Matching a required density of states near the Fermi level within crystals that contain ruthenium

Sought: one of 13 crystals that contain ruthenium with a density of states near the Fermi level of 1.36 states/eV per atom, within 0.05 states/eV per atom. Candidates are calculated one at a time with WC in FLEUR. The structures used here were relaxed with PBE in advance.

The mean atomic mass of each candidate is already known:

| candidate | mean atomic mass (u) |
|---|---|
| Al4CuIrRu2 (Pmmm) | 70.7 |
| Al3RhRu2 (P-3m1) | 64.3 |
| NiRu (CsCl type) | 79.9 |
| FeRu (R-3m) | 78.5 |
| FeRu (CsCl type) | 78.5 |
| LuAg2RuO4 (C2/m) | 69.5 |
| IrRu (P4/mmm) | 146.6 |
| CoNiRu2 (P-6m2) | 79.9 |
| Ba2TaRuO6 (P4/mmm) | 65.3 |
| NiRu (P4/mmm) | 79.9 |
| RuPbO3 (cubic perovskite) | 71.3 |
| TiRu (CsCl type) | 74.5 |
| Ni2RuSn (Heusler) | 84.3 |

Among crystals that contain ruthenium, those with a higher mean atomic mass have mostly had a higher density of states near the Fermi level in earlier results, and the search uses this. The search starts with NiRu (P4/mmm), which gives 1.43 states/eV per atom. This is too high, so the next candidate has a lower mean atomic mass: FeRu (CsCl type), with 78.5 u. It gives 1.38 states/eV per atom. That is close enough to the target, and this crystal is the one looked for.